**Solution: a crystal among crystals of space group I4mm with a set transverse speed of sound**

The task is to find, among 13 crystals of space group I4mm, one whose transverse speed of sound is 2.706 km/s to within 0.090 km/s. Each candidate is calculated separately with MACE-MPA-0 in MACE 0.3.16. The table below lists the mean nearest-neighbour distance of every candidate, taken from earlier calculations.

| candidate | mean nearest-neighbour distance (Å) |
|---|---|
| ZrTi2N2O | 2.117 |
| TiCu2AgMo | 2.713 |
| ZrHf3CN3 | 2.266 |
| Hf2NbCN2 | 2.223 |
| MnFePd | 2.616 |
| KLi2CuO2 | 2.022 |
| Hf3TiCN3 | 2.222 |
| Ba3HfSnO7 | 2.263 |
| InCu2Au2Bi | 2.744 |
| Hf3VCN3 | 2.222 |
| Zr2Ta3C2N3 | 2.210 |
| LuVHg | 2.984 |
| LaBiTeO2 | 2.584 |

The choice is guided by earlier results for crystals of space group I4mm, in which a larger mean nearest-neighbour distance mostly comes with a lower transverse speed of sound. The first candidate is Hf3TiCN3, with a transverse speed of sound of 3.919 km/s. To bring the value down, we pick a crystal whose mean nearest-neighbour distance is larger: LaBiTeO2, at 2.584 Å. The result is 1.707 km/s. To bring the value up, we pick a crystal whose mean nearest-neighbour distance is smaller: ZrHf3CN3, at 2.266 Å. The result is 3.773 km/s. We can now state the result of the search. Based on what has been computed and on the rule that directed the choices, the mean nearest-neighbour distance we are looking for lies between 2.266 Å and 2.584 Å. No untried candidate falls within these limits. The closest result remains that of LaBiTeO2, at 1.707 km/s.